We seek the biaxial strain in the (0001) plane at which CdTe (wurtzite) has a volume per atom of 34.4 Å³, to within 0.1 Å³. The answer comes from r2SCAN+rVV10 calculations run in VASP. No settings other than -0.8, 0, +0.8 and +1.6 % can be run.

A first run at 0 % gives 34.7 Å³.

Because stretching a crystal usually gives it more volume, the search can respond to a value that is too high in a definite way. It continues with -0.8 %. That run gives 34.4 Å³.

With this value the target is reached within the tolerance. The search is complete.